Target density for Ba2ZrTiO6 (Pmm2) through adjustment of the biaxial strain in the (001) plane

The question here is at which biaxial strain in the (001) plane the density of Ba2ZrTiO6 (Pmm2) reaches 5.782 g/cm³, within 0.010 g/cm³. We answer it with PBE calculations in GPAW. We can run the calculation at 0, +1, +2 and +3 %, and at no other setting.

A first run at +1 % yields 5.855 g/cm³.

The result so far is too high, and stretching a crystal usually lowers its density. On that basis the search continues with +3 %, which returns 5.707 g/cm³.

The last two points, joined by a straight line, suggest about +2.0 %. We take the nearest available setting, +2 %, which gives 5.781 g/cm³.

Since this is within the tolerance, we stop here.

The table below lists all of the runs described above, in the order in which they were made.

```
strain (%)  density (g/cm³)
1                     5.855
3                     5.707
2                     5.781
```